Pressure and the lattice parameter a of SrWO4 (I4_1/a): locating a target value

Exercise: at which pressure does the lattice parameter a of SrWO4 (I4_1/a) reach 5.436 Å, within 0.008 Å? We answer this with calculations using PBE in the unnamed code. The allowed settings are 0, 2, 4, 6 and 8 GPa. We cannot run a calculation at any other setting.

First, a run at 0 GPa. This gives 5.487 Å. We have a value that is too high. It is known that pressure usually shortens the lattice parameters. This points to 4 GPa as the next setting. That run gives 5.401 Å. Fit a straight line to the last two points. The target falls at about 2.4 GPa. So the next run is at 2 GPa. It gives 5.441 Å. This value is close enough to the target of 5.436 Å. The search stops here.